# Adjusting biaxial strain in the (0001) plane to reach a specified density of states near the Fermi level in FeNiPt (P3m1)

For FeNiPt (P3m1), the biaxial strain in the (0001) plane is varied until the density of states near the Fermi level comes to 0.920 states/eV per atom, within 0.005 states/eV per atom. The calculations use LDA in SIESTA. Runs are possible at 0, +1, +2 and +3 % only.

The search begins at 0 %, which gives 0.860 states/eV per atom.

The value from the first run, taken at a range limit, is under the target. The search continues on the one open side with +1 %, which gives 0.888 states/eV per atom.

A linear estimate from the last two runs puts the target near +2.1 %. The next run is at +2 %, the closest setting available, and gives 0.923 states/eV per atom.

That meets the target of 0.920 states/eV per atom. Search complete.